Our target is a density of 4.78 g/cm³ for InP (zinc blende), with a tolerance of 0.01 g/cm³. The setting we vary is the biaxial strain in the (111) plane, and each run uses r2SCAN in GPAW 26.7.0. The available settings are -1, 0, +1 and +2 %. Calculations at any other setting cannot be requested.

At 0 %, the first calculation gives 4.72 g/cm³. So far the result is too low, and stretching a crystal usually lowers its density. The search therefore moves to -1 %, on the side that corrects this, and obtains 4.78 g/cm³. That is close enough to 4.78 g/cm³ to fall within the tolerance, and the search stops after two runs.